### The thickness of a hydrogen-capped film with (110) faces at which GeSn (zinc blende) reaches the wanted minimum direct gap

For GeSn (zinc blende), we want a minimum direct gap of 0.328 eV (within 0.070 eV) and ask which thickness of a hydrogen-capped film with (110) faces gives it. Calculations with PBEsol in GPAW were used to find out. All crystal structures come from an earlier relaxation with PBE. Our choice was restricted to the settings we could actually run, which were 4.4, 6.6, 8.8 and 11 Å.

The first run, at 4.4 Å, gives 1.669 eV.

The value from the first run, at the extreme setting, was too high. With only one direction left to go, we moved on to 8.8 Å. This run gave 0.555 eV.

The direction was right but the step too short. At 11 Å, further along, the result is 0.301 eV.

That lies within the tolerance of the target, so no more runs are needed.

Here are all of the runs from this section, listed in the order they were carried out.

| thickness (Å) | minimum direct gap (eV) |
|---|---|
| 4.4 | 1.669 |
| 8.8 | 0.555 |
| 11 | 0.301 |